**A target electron affinity among films with (010) faces that contain antimony**

This search runs through 11 films with (010) faces that contain antimony one by one. It stops at an electron affinity of 2.035 eV, within 0.030 eV. All calculations use r2SCAN in the unnamed plane-wave code. Known values of the mean nearest-neighbour distance, from earlier calculations, are as follows:

```
candidate             crystal structure                     film  mean nearest-neighbour distance (Å)
AlGaIn2Sb4(010)                      Cm                    4.5 Å                                 2.66
In3Sb2As(010)                      Imm2                    6.9 Å                                 2.73
Ge2BiSbTe5(010)                      Cm                    6.1 Å                                 2.77
In5Sb2AsP2(010)                      Cm                    8.7 Å                                 2.61
Ga3In3Sb2As4(010)                    Cm                   19.2 Å                                 2.54
Ga3Sb2P(010)                       Imm2                   18.7 Å                                 2.46
Sr2MgSb2(010)                    Cmc2_1                    8.8 Å                                 3.01
GeSnSb2Te5(010)                      Cm                    6.2 Å                                 2.78
Al2GaInSbAs3(010)                    Cm                    6.2 Å                                 2.49
Al5Ga5In5Sb6As9(010)                  –  10 Å, Sb at the surface                                 2.52
AlIn4Sb5(010)                        Cm                    4.6 Å                                 2.73
```

The choice is guided by earlier results for films with (010) faces that contain antimony. There, a larger mean nearest-neighbour distance usually means a smaller electron affinity. First up: GeSnSb2Te5(010), with a calculated electron affinity of 3.667 eV. That is too high. The next candidate has a larger mean nearest-neighbour distance: Sr2MgSb2(010), at 3.01 Å. It gives 2.045 eV. Sr2MgSb2(010) gives 2.045 eV. This meets the target, after two runs.